Control of mean nearest-neighbour distance in TiSnPb2O6 (Pmm2) by shear strain between [100] and [001]

The aim is to find the shear strain between [100] and [001] at which TiSnPb2O6 (Pmm2) has a mean nearest-neighbour distance of 2.042 Å, within 0.001 Å. The mean nearest-neighbour distance is calculated with PBE in VASP. The available settings are limited to 0, +2.25, +4.5 and +6.75 %.

The first run, at +6.75 %, gives 2.028 Å. The first run sat at the limit of the available settings and fell short of the target. The next run, with +4.5 %, gives 2.032 Å. From a linear estimate through the last two points, the target lies at about −1.1 %. The run at the nearest available setting, 0 %, gives 2.042 Å. This meets the target of 2.042 Å within the tolerance, and no further runs are needed.